This memo describes a search for the biaxial strain in the (001) plane at which ZnS (zinc blende) has a longitudinal speed of sound of 5.39 km/s, within 0.01 km/s. Each run is a calculation with PBEsol in Quantum ESPRESSO 7.5. The available settings are limited to 0, +0.8, +1.6 and +2.4 %, and no runs are possible between or beyond them.

The search begins at 0 %. The result is 5.46 km/s. The starting setting sat at the edge of what is available, and the value it produced is too high. That leaves only settings on one side. Running +0.8 % next gives 5.43 km/s. From the last two runs, a linear estimate places the target near +1.87 %. The run at +1.6 %, the nearest available setting, gives 5.40 km/s. That result is close enough to 5.39 km/s, and the search stops.